## Selecting from crystals that contain indium by maximum atomic spin moment

Using PBE+U in VASP, we calculate the maximum atomic spin moment of 13 crystals that contain indium one by one until a value of 1.59 μB, within 0.20 μB, is found.

The table below lists the volume per atom of the candidates, as obtained in earlier calculations.

```
candidate	volume per atom (Å³)
RbIn2FeF10 (Pmma)	15.1
Rb2V2In2O7 (P-31m)	14.8
SrInCoO4 (P-6)	12.7
Mn2CrIn3O9 (Cmcm)	12.3
MnIn2Pd3O8 (P-1)	12.2
BaMnInF7 (C2/c)	15.3
Ba2InCoO5 (Imma)	16.1
EuIn2Cd2Cu4 (P6_3/mmc)	20.9
InNi2SbO6 (R3)	11.5
Mn2Ga2In2O9 (Pbam)	12.1
EuMgIn3Pd (P2_1/m)	24.8
Ca2VInO6 (C2/m)	12.3
V2InO5 (Pmmn)	12.9
```

Earlier results for crystals that contain indium show that those with a larger volume per atom mostly have a larger maximum atomic spin moment. This tendency guides the choice among the candidates. A first calculation for Mn2Ga2In2O9 yields 3.12 μB. Since the result is too high, the next candidate should have a smaller volume per atom. We choose InNi2SbO6, with 11.5 Å³, and obtain 1.77 μB. No further crystals need to be examined, since this one meets the target within the tolerance.